The question is which of the 14 crystals that contain phosphorus reaches a longitudinal speed of sound of 5.36 km/s within 0.10 km/s. Each candidate gets its own calculation with SevenNet-0 in SevenNet 0.13.0.

The candidates and their known mean atomic mass are as follows:

```
candidate	structure	mean atomic mass (u)
In3AsPN	Imm2	77.4
Al2In3As2P3	Cm	64.1
Al6SbAs2P3	C2	43.9
In3As2P	Imm2	87.5
Al3GaSbAs2P	Pm	56.7
ZnAgPO4	I-4	38.3
In8Sb3As2P3	Pm	95.4
Ga4SbAsP2	P-42m	67.2
Hf2PC	P-3m1	100.0
AlGa3InP5	Imm2	50.6
TaNbP2	Pmm2	84.0
In3Sb2P	Imm2	103.2
Al5As3P2	R3m	42.2
MgGeAsP	I2_12_12_1	50.7
```

Among crystals that contain phosphorus, those with a higher mean atomic mass mostly have a lower longitudinal speed of sound. Earlier results show this. The search uses it.

First comes Ga4SbAsP2, with a longitudinal speed of sound of 4.45 km/s. The value is too low. So the next pick is Al6SbAs2P3, whose mean atomic mass is lower, at 43.9 u. It gives 6.23 km/s. The linear estimate from the last two results is a mean atomic mass of about 55.3 u. Among the remaining candidates, Al3GaSbAs2P is nearest, with 56.7 u. The result is 5.09 km/s. By a straight line through the last two results, the target lies near a mean atomic mass of 53.7 u. MgGeAsP comes closest among the rest (50.7 u) and gives 4.81 km/s. The result for MgGeAsP moved away from the target, against the rule of thumb. So the mean atomic mass is not all that counts. The search goes on. Since the value falls short of the target, the next candidate is AlGa3InP5, whose mean atomic mass is lower at 50.6 u. Its result is 5.38 km/s. This crystal is the one sought. No further candidates need checking.